**Locating a wanted substitution energy among bismuth-doped crystals**

The task is to find, among 9 bismuth-doped crystals, a crystal whose substitution energy lies within 0.200 eV of 7.054 eV. Candidates are calculated one after the other with PET-OMat-S in UPET 0.3.1.

Values of the change in volume per atom for all candidates come from earlier calculations and are shown here.

```
candidate,crystal structure,defect,change in volume (%)
TaNbN2,P-6m2,"Bi-doped, cell of 36 atoms",2.511
Ta2NbN3,P3,"Bi-doped, cell of 36 atoms",1.765
BaMgSe2,R-3m,"Bi-doped, cell of 28 atoms",2.667
Mg2InSbN4,Pmn2_1,"Bi-doped, cell of 32 atoms",1.339
Si3N4,P6_3/m,"Bi-doped, cell of 28 atoms",6.230
GeSn2C,P3m1,"Bi-doped, cell of 36 atoms",2.224
La2TiPbO6,R-3,"Bi-doped, cell of 40 atoms",4.511
CdCu2SiTe4,I-42m,"Bi-doped, cell of 32 atoms",0.504
ZrSi5N8,I-4,"Bi-doped, cell of 28 atoms",4.428
```

Earlier results for bismuth-doped crystals show that those with a larger change in volume per atom mostly have a higher substitution energy. This guides the choice of the next candidate.

The search starts with Bi-doped BaMgSe2, which gives a substitution energy of 3.128 eV.

This is too low, so a crystal with a larger change in volume per atom is next: Bi-doped Si3N4, whose change in volume per atom is 6.230 %. It gives 8.002 eV.

The result is too high. Turning to a smaller change in volume per atom, the next candidate is Bi-doped La2TiPbO6 (4.511 %), which gives 7.093 eV.

This is the crystal sought, since its result meets the target of 7.054 eV.